## Finding the biaxial strain in the (100) plane that gives ScNbH2 (Pmmm) a desired density

For ScNbH2 (Pmmm), the biaxial strain in the (100) plane is sought at which its density comes to 4.93 g/cm³, within 0.01 g/cm³, by means of PBE calculations performed with GPAW. Calculations are available only at 0, +1.2, +2.4 and +3.6 %, so the answer can be given only in terms of these settings.

At +2.4 %, the initial run produces 4.84 g/cm³.
The value obtained so far is too low, and since stretching a crystal usually lowers its density, the next run was placed at +1.2 %, which gave 4.93 g/cm³.
With this value inside the tolerance, the search is complete, having taken two runs in total.